Search over pressure for a target mean nearest-neighbour distance of KYS2 (R-3m)

It is to be determined at which pressure the mean nearest-neighbour distance of KYS2 (R-3m) is 2.9167 Å, with a tolerance of 0.0030 Å. RPBE calculations in VASP are used for this. Only the settings 0, 1, 2 and 3 GPa are available for the runs.

A first run was made at 1 GPa, giving 2.8960 Å.
It is known that pressure usually brings the atoms closer together. As the current value is too low, 0 GPa is chosen for the next run, and a value of 2.9160 Å is obtained.
This agrees with the target of 2.9167 Å within the tolerance. The search is therefore completed, after two runs.